Tuning the density of Sc2GeTe2Se2 (R-3m) by pressure

Target: a density of 5.637 g/cm³ ± 0.030 g/cm³ for Sc2GeTe2Se2 (R-3m). Parameter varied: pressure. Method: PBE+D3(BJ), VASP. No setting other than 0, 1, 2, 3 and 4 GPa can be used in the runs.

At 0 GPa the first result is 5.016 g/cm³. The current result is too low. It is known that pressure raises the density, so the search moves to 2 GPa, where the value is 5.359 g/cm³. Estimate (straight line through the last two runs): about 3.6 GPa. Next run at 4 GPa, nearest available. Result: 5.623 g/cm³. This meets the target of 5.637 g/cm³ within the tolerance, and the search stops here.